### Finding the pressure that gives TiMo (R-3m) the wanted mean nearest-neighbour distance

For TiMo (R-3m), we search for the pressure that gives a mean nearest-neighbour distance of 2.6539 Å within 0.0010 Å, calculating each setting with PBEsol in GPAW. Keep in mind that calculations are available only at 0, 1.5, 3 and 6 GPa, so the answer has to be one of these settings.

Starting at 0 GPa, we find 2.6608 Å. So far the result is too high. Recall that pressure usually brings the atoms closer together. Following that, we try 3 GPa next and obtain 2.6466 Å.

A straight line through the last two runs reaches the target at about 1.5 GPa. The nearest available setting is 1.5 GPa, which gives 2.6536 Å. That is within the tolerance, which ends the search after three runs.